Finding the biaxial strain in the (100) plane that gives Si2GeN4 (P2_1/m) a chosen volume per atom

At which biaxial strain in the (100) plane does the volume per atom of Si2GeN4 (P2_1/m) come to 10.929 Å³, within 0.030 Å³? The following runs with PET-OMat-S in UPET 0.3.1 settle this. The workflow can run calculations only at -2.4, -1.2, 0, +1.2 and +2.4 %.

We start at 0 % and obtain 11.283 Å³.
The current value is too high. Since stretching a crystal usually gives it more volume, the next setting has to lie on the side that corrects this, which is -1.2 %. It gives 11.109 Å³.
From a straight line through the last two points, the target should lie near -2.4 %. The nearest setting we can use is -2.4 %, and it gives 10.935 Å³.
This meets the target within the tolerance, and the search is complete after three runs.